The minimum direct gap of Ba2LaAg5S6 (C2/m) is to be brought to 1.257 eV, within 0.010 eV, by a suitable choice of biaxial strain in the (001) plane. The calculations use PBEsol in VASP. Only the settings -2.4, -1.2, 0, +1.2 and +2.4 % are available for runs.

At 0 %, the first run yields 1.427 eV. This lies above the target. To see which way the value moves, a second run is made at −1.2 %, which gives 1.341 eV. A linear estimate from the last two results places the target near −2.4 %, so the next run is at −2.4 %, the closest setting. It gives 1.259 eV. This is within the tolerance of the target, so the search ends after three runs.